Task: find the share of Fe replaced by Cu at which the net spin moment per atom of MnFeCoNi (P4mm) reaches 0.9 μB, within 0.1 μB. Each run calculates the net spin moment per atom with PBE in the unnamed code. Each run must use one of the following settings: 0, 25, 50, 75 and 100 %.

The first run, at 25 %, gives 2.0 μB. To find the direction from a result that is too high, a second run is made at 50 %, giving 1.6 μB. Drawing a straight line through the last two runs puts the target at about 94 %. The run at 100 %, nearest to it, gives 0.9 μB. With this result inside the tolerance, the search for 0.9 μB is complete.